Sought: a crystal among 17 crystals of space group Pm whose minimum direct gap is 1.570 eV, within 0.100 eV. The minimum direct gap is obtained with PBEsol in CP2K 2026.2, for one candidate at a time. The crystal structures had been relaxed with PBE before these calculations.

The following table gives the known mean atomic mass of each candidate.

```
candidate    mean atomic mass (u)
Ta3NbO10                    56.84
Si3Ge2SnN8                  32.88
Ge5SnN8                     42.42
HfSi2GeO8                   36.27
Ta3SbO10                    58.90
Si2GePbO8                   38.67
Ta3VO10                     53.84
Zn8Te3Se3S2                 75.43
Si5PbN8                     32.83
Si2GeN4                     26.40
HfSi5N8                     30.78
Si13Ge3                     36.44
GaIn2BP4                    54.26
WSnO5                       54.65
Li5In3O4                    36.93
Si5GeN8                     23.22
Si4GeSnN8                   29.70
```

The choice was guided by earlier results for crystals of space group Pm, in which the minimum direct gap is mostly smaller where the mean atomic mass is higher. First, Zn8Te3Se3S2 is calculated, giving a minimum direct gap of 0.299 eV. With the result too low, Ta3SbO10 is taken next, as its mean atomic mass of 58.90 u is lower. It gives 1.507 eV. The target of 1.570 eV is matched within the tolerance by this crystal, and the search was closed after two runs.